## Finding the strain along [100] under uniaxial stress that gives Zr7HfN8 (I4/mmm) the volume per atom I want

The question is at which strain along [100] under uniaxial stress the volume per atom of Zr7HfN8 (I4/mmm) reaches 11.98 Å³, within 0.01 Å³, and PBE calculations in Quantum ESPRESSO 7.5 are used to find it. Only -1, 0, +1 and +2 % are available as settings for the runs.

The search begins at +1 %, which gives 12.15 Å³. The value so far is too high, and since stretching a crystal usually gives it more volume, the next setting to try is 0 %, which gives 12.07 Å³. A linear estimate from the last two results points to roughly -1.1 %. Running at -1 %, the nearest setting to that, gives 11.98 Å³. That falls within the tolerance, so no further runs are needed.